### Finding a crystal with a target Debye temperature among crystals that contain bismuth

To find which of 10 crystals that contain bismuth has a Debye temperature of 256.0 K, within 10.0 K, we run r2SCAN calculations in the unnamed plane-wave code on one candidate at a time. Here is the mean nearest-neighbour distance of each candidate, as found in earlier calculations.

```
candidate          structure  mean nearest-neighbour distance (Å)
Gd4BiSbO4               Pmmn                                2.514
K2TaBiO6               Fm-3m                                2.171
AlGa2Cd3Bi3Te3            Cm                                2.738
Al2GaBiAs2              P3m1                                2.503
GaCdBiTe                 R3m                                2.743
Li2In4Bi2SeS3             C2                                2.566
LuPtBi          half-Heusler                                2.867
LaBi               rock salt                                3.330
NaBiO3                   R3c                                2.129
La4Pt4Bi3Sb            P-43m                                2.971
```

Among crystals that contain bismuth, a larger mean nearest-neighbour distance mostly goes with a lower Debye temperature, according to earlier results. This helps us choose.

We start with GaCdBiTe. Its Debye temperature comes out as 177.8 K. The result is below the target, so we move to a smaller mean nearest-neighbour distance. The crystal Al2GaBiAs2, at 2.503 Å, gives 292.9 K. From the last two results, a linear estimate gives a mean nearest-neighbour distance of about 2.580 Å. We take Li2In4Bi2SeS3, the nearest remaining crystal at 2.566 Å, and get 189.5 K. Too low. We pick a crystal with a smaller mean nearest-neighbour distance, Gd4BiSbO4 (2.514 Å), and get 249.6 K. That matches 256.0 K closely enough, and we have found our crystal.